Task: find the share of Ta replaced by V at which the density of Ta3NbO10 (Amm2) reaches 5.28 g/cm³, within 0.10 g/cm³. Each trial is a PBE calculation in GPAW. Keep in mind that calculations are possible at 0, 33.3, 66.7 and 100 % only.

At 33.3 %, the first run gives 4.72 g/cm³. At this point the result is too low, but one run cannot show the direction. A second run at 0 % yields 5.34 g/cm³. That is close enough to 5.28 g/cm³ to lie within the tolerance, so the search stops after two runs.